# Identifying a crystal of specified minimum direct gap among crystals that contain sulfur

Which of 10 crystals that contain sulfur has a minimum direct gap of 4.654 eV, to within 0.200 eV? To answer this, candidates are calculated one after another with GLLB-SC in GPAW 26.7.0. The calculations were performed on structures that had been relaxed with HSE06+D3 beforehand. The following table gives the known mean atomic mass for every candidate.

\begin{tabular}{lrr}
\hline
candidate & structure & mean atomic mass (u) \\
\hline
W2TeSe2S & P3m1 & 114.21 \\
PtS2 & CdI2 type & 86.40 \\
Zr3SeS5 & R3 & 56.99 \\
SO2 & Aea2 & 21.35 \\
CS2 & P4\_2/mnm & 25.38 \\
SnS2 & CdI2 type & 60.94 \\
CS2 & Cmce & 25.38 \\
SiS2 & CdI2 type & 30.74 \\
MoS2 & P6\_3/mmc & 53.36 \\
TiS3 & P2\_1/m & 36.01 \\
\hline
\end{tabular}

The choice of candidates is guided by earlier results for crystals that contain sulfur, in which a higher mean atomic mass mostly accompanies a smaller minimum direct gap.

The first candidate is W2TeSe2S, with a calculated minimum direct gap of 1.159 eV. As the result falls short of the target, the next candidate should have a lower mean atomic mass. MoS2, at 53.36 u, is chosen and yields 2.148 eV. The value is below the target. A lower mean atomic mass is therefore sought, and SO2 (21.35 u) is calculated next, giving 5.354 eV. Drawing a straight line through the two most recent results, one expects the target at a mean atomic mass of roughly 28.34 u. Among those left, SiS2 (30.74 u) is nearest, and its result is 3.175 eV. Since the result is too low, the search moves to a lower mean atomic mass. The candidate CS2 (P4_2/mnm), whose mean atomic mass is 25.38 u, gives 4.777 eV. This result matches the target within the tolerance, so the crystal is the one being looked for. The search required five runs.